We have 12 crystals that contain sulfur, and we want the one whose mean nearest-neighbour distance comes to 2.96 Å, give or take 0.03 Å. Each candidate gets its own r2SCAN+rVV10 calculation in the unnamed code.

To guide the choice we have the mean atomic mass for all candidates, as listed here.

```
candidate	mean atomic mass (u)
Pb3TeS2 (I4/mmm)	135.6
Pb3SO6 (Cmcm)	75.0
CrMoSO5 (Pm)	32.5
ZnCd2S3 (Imm2)	64.4
NbMoS4 (P-6m2)	52.8
GeBiSbS4 (R3m)	75.9
MoSnSeS3 (P3m1)	65.0
SnPbSeS (Pmc2_1)	109.2
W2SeS3 (P-3m1)	90.5
NbSeS (P3m1)	68.0
Mo2Se3S (P-6m2)	76.8
SiPbS4 (P-4m2)	60.6
```

Earlier results for crystals that contain sulfur show that those with a higher mean atomic mass mostly have a larger mean nearest-neighbour distance, and we use this to guide the choice.

We begin with NbMoS4. The calculation gives 2.44 Å. This is below the target. The next crystal is SnPbSeS, whose mean atomic mass of 109.2 u is higher. It gives 2.67 Å. As the result falls short of the target, Pb3TeS2, with a higher mean atomic mass of 135.6 u, is calculated next and gives 2.96 Å. This is the one, so we stop the search here.